**Search over strain along [001] under uniaxial stress for a target minimum direct gap in Bi2SeO2 (I4/mmm)**

Objective: a minimum direct gap of 1.38 eV ± 0.01 eV for Bi2SeO2 (I4/mmm), reached by adjusting the strain along [001] under uniaxial stress. Method: PBEsol, run in Elk 10.4.9. No settings other than -4.5, -3, -1.5 and 0 % can be run.

At 0 %, the first calculation yields 1.45 eV. With -3 %, the next run gives 1.38 eV. This follows from the first run, which used the outermost setting and returned a value that was too high, so only one side of the range was left to search. This is within tolerance of the target, and the search ends.